Which of 8 crystals that contain iodine has a density of states near the Fermi level of 0.8 states/eV per atom, within 0.1 states/eV per atom? We calculate the density of states near the Fermi level one candidate at a time with PBE+rVV10L in VASP 6.6.1. For the structures, we relied on a prior relaxation with PBE+D3(BJ).

The mean atomic mass of each candidate is known beforehand and is shown below.

| candidate | structure | mean atomic mass (u) |
|---|---|---|
| BiSbAs2I2 | P-6m2 | 122.4 |
| TaSbAs2I2 | P-6m2 | 117.7 |
| VSbAs2I2 | P-6m2 | 96.1 |
| SbAs2PI2 | P-6m2 | 92.7 |
| Fe2AsI | P4mm | 78.4 |
| NbSbAs2I2 | P-6m2 | 103.1 |
| YCI | C2/m | 75.9 |
| Ru2I3Br3 | Amm2 | 102.8 |

To pick the next candidate, it helps that in earlier results for crystals that contain iodine, those with a higher mean atomic mass mostly had a higher density of states near the Fermi level. The search begins with SbAs2PI2. Its density of states near the Fermi level is 0.6 states/eV per atom. Below the target. NbSbAs2I2 has a higher mean atomic mass, 103.1 u, and gives 0.6 states/eV per atom. Too low a value calls for a higher mean atomic mass. The candidate TaSbAs2I2, with 117.7 u, is calculated next and gives 0.7 states/eV per atom. This crystal meets the requirement, which finishes the search after three runs.